For PtIr7 (Cmmm), the biaxial strain in the (010) plane is changed until the density of states near the Fermi level is 1.07 states/eV per atom, within 0.01 states/eV per atom. All runs are done with rSCAN in VASP. All structures come from an earlier relaxation with r2SCAN. Only the values -2.4, -1.2, 0, +1.2 and +2.4 % can be sampled in the calculations.

A first run at +1.2 % yields 1.02 states/eV per atom.

The value is too low. With one run, the direction is not yet known. A second run at +2.4 % gives 1.07 states/eV per atom. The value is within the tolerance. No further runs are needed. The search took two runs.